Among 10 crystals that contain zirconium, we look for one with a band gap of 1.22 eV, to within 0.10 eV. Candidates are calculated one after another with AM05 in VASP. The geometries are those obtained by relaxing each crystal with LDA.

The following table gives the known mean atomic mass for every candidate.

| candidate | mean atomic mass (u) |
|---|---|
| ZrWN2 (Pmm2) | 75.77 |
| ZrNbO4 (P-4m2) | 41.35 |
| ZrSiGe2O8 (Immm) | 32.71 |
| ZrSiO4 (P-4m2) | 30.55 |
| ZrTiGe2 (Amm2) | 71.09 |
| Zr12MnCoTe4 (P-62m) | 95.50 |
| ZrSiGe2O8 (Cmm2) | 32.71 |
| ZrSiGe2O8 (Cmmm) | 32.71 |
| ZrGeO4 (P-4m2) | 37.98 |
| ZrSiGe2O8 (Imm2) | 32.71 |

The choice of candidate rests on a trend from earlier results for crystals that contain zirconium. Those with a higher mean atomic mass mostly show a smaller band gap.

The calculation for ZrSiGe2O8 (Imm2), the first candidate, gives 2.46 eV. The value exceeds the target. A crystal with a higher mean atomic mass is next, ZrTiGe2 with 71.09 u, and it gives 0.00 eV. The result is too low. With a lower mean atomic mass of 41.35 u, ZrNbO4 is next and gives 0.00 eV. Too low, so we move to a lower mean atomic mass. For ZrGeO4, with 37.98 u, the result is 1.23 eV. This crystal is the one sought, and the search ends.